**Searching among crystals of space group Pm for a crystal with a set minimum direct gap**

Using PBE+D3(BJ) in VASP, I calculate the minimum direct gap of 12 crystals of space group Pm one at a time until one reaches 0.635 eV within 0.030 eV. From earlier calculations I already have the formation energy for every candidate:

| candidate | formation energy (eV/atom) |
|---|---|
| HfPtSe2S2 | -0.893 |
| ScNbP2I2 | -0.750 |
| Bi3SbTe3Se3 | -0.261 |
| ScVAs2Br2 | -0.757 |
| As4Se3SI4 | -0.324 |
| Sb4TeSeS2I4 | -0.472 |
| BiSbTe2Se | -0.216 |
| In8Se5S3 | -0.513 |
| Mo4TeSe6S | -0.658 |
| SbAsF6 | -2.232 |
| ZrHfSn2S8 | -1.075 |
| Cd3HgS4 | -0.550 |

For crystals of space group Pm, earlier results link a higher formation energy to a lower value of minimum direct gap in most cases. I pick candidates with this in mind. I start with HfPtSe2S2, which gives 0.723 eV. Above the target. A crystal with a higher formation energy comes next, ScVAs2Br2 with -0.757 eV/atom, giving 0.642 eV. The search ends with ScVAs2Br2, which gives 0.642 eV. I needed two runs.